Our question is simple to state: what biaxial strain in the (0001) plane brings the minimum direct gap of Al3As2P (P3m1) to 2.646 eV, to within 0.030 eV? Calculations with G0W0@PBE in ABINIT will tell us. The structures used here were relaxed beforehand with PBEsol, another method. Runs are available at -1.2, 0, +1.2 and +2.4 % and at no other settings.

The first run, at 0 %, gives 2.835 eV. That is too high. With one run we cannot yet tell which way to go, so we try +1.2 % next and get 2.631 eV. This result is close enough to the target, so the search stops after two runs.